**Tuning the volume per atom of Si3SnO8 (C2/m) by pressure**

We looked for the pressure at which Si3SnO8 (C2/m) has a volume per atom of 8.57 Å³, to within 0.01 Å³, using PBEsol in VASP. Runs were only possible at 0, 3, 6 and 9 GPa.

Starting at 0 GPa, we obtained 8.85 Å³. Because pressure lowers the volume per atom and the last result was too high, the next setting followed directly: 6 GPa. Its run gave 8.65 Å³. Following a straight line through the last two points, the target should be reached near 8.4 GPa. We used 9 GPa, the nearest available setting, and obtained 8.57 Å³. This was close enough to 8.57 Å³, which ended the search after three runs.